At what thickness of a film with (100) faces does the band gap of ZnAlNO (Pca2_1) reach 1.71 eV, within 0.01 eV? Calculations with LDA in CP2K 2026.2 answer this question. A separate relaxation with HSE06 supplied the crystal structures. Calculations can be run only at the settings 5.5, 8.2, 11 and 13.7 Å.

We begin at 5.5 Å. The result is 2.10 eV. With the first run at the edge of the range and its value too high, one side of the range is closed. The next run is at 8.2 Å. Its value is 1.82 eV. The value moved toward the target without reaching it. We therefore go on to 11 Å, which yields 1.73 eV. The direction was right, but the step was too short. At 13.7 Å, further along, the value is 1.71 eV. This lies within the tolerance. The search ends here.